Tuning the volume per atom of Al (fcc) by pressure

Al (fcc): vary pressure until the volume per atom is 15.45 Å³ (tolerance 0.07 Å³). Calculated with SevenNet-l3i5 using SevenNet 0.13.0. Runs are available only at 0, 3, 6 and 9 GPa.

Start at 0 GPa. Result: 16.47 Å³.
Because pressure lowers the volume per atom, a value that is too high calls for a step toward 6 GPa. Run at 6 GPa: 15.43 Å³.
The result is close enough to 15.45 Å³. Search ends.
Exactly 15.45 Å³ would lie near 5.88 GPa, interpolating between the runs.